## Picking out one of the crystals of space group C2 that contain oxygen by its longitudinal speed of sound

Let's find which of 12 crystals of space group C2 that contain oxygen reaches a longitudinal speed of sound of 6.158 km/s, within 0.100 km/s. The longitudinal speed of sound of each candidate comes from SevenNet-0 in SevenNet 0.13.0, one at a time. We can start from what earlier calculations tell us, namely the volume per atom of each candidate:

| candidate | volume per atom (Å³) |
|---|---|
| LiTaNbAgO6 | 13.6 |
| LaLuTa2O8 | 13.0 |
| AlGa2P3O12 | 13.7 |
| LaYNb2O8 | 13.6 |
| ScInSi2O7 | 12.1 |
| CdSi2GeO7 | 11.3 |
| SnC2O6 | 10.4 |
| Si3CO8 | 12.4 |
| TiGe2O6 | 16.4 |
| V2ZnCdO7 | 13.7 |
| Si4GeSnO12 | 14.3 |
| LaYSi2O7 | 14.1 |

So for crystals of space group C2 that contain oxygen, the earlier results suggest a rule: when the volume per atom is larger, the longitudinal speed of sound is mostly lower. We use that to pick candidates.

1. Let's begin with V2ZnCdO7. Its longitudinal speed of sound is 5.068 km/s.
2. The result is below the target, so we pick a crystal with a smaller volume per atom, namely Si3CO8 at 12.4 Å³, and get 6.118 km/s.

That is within the tolerance, so this crystal is the one we were looking for, found after two runs.